Among 12 crystals of space group Cmcm, one with an effective hole mass of 1.283 mₑ, within 0.060 mₑ, was sought. Candidates were calculated one after another with PBE, using GPAW. The following table lists the band gap of every candidate, as obtained in earlier calculations.

| candidate | band gap (eV) |
|---|---|
| Hf3N2O3 | 3.275 |
| La3NbO7 | 2.946 |
| Y2ZrO5 | 4.391 |
| Ga2Tl2Te3Se | 0.544 |
| Si | 0.517 |
| MgMn2Se3 | 0.532 |
| Y2TiO5 | 3.189 |
| K2CuSb | 1.121 |
| SrLuCuS3 | 1.345 |
| Ga2Tl2Te3S | 0.550 |
| Cs2AgBi | 0.754 |
| K2CuAs | 1.019 |

Earlier results for crystals of space group Cmcm showed that those with a larger band gap mostly had a larger effective hole mass, and this guided the choice of candidates.

La3NbO7 was calculated first. Its effective hole mass was 2.218 mₑ. The value lay above the target, so K2CuSb, with a smaller band gap (1.121 eV), followed. It gave 1.320 mₑ. The crystal therefore met the requirement, and the search stopped here.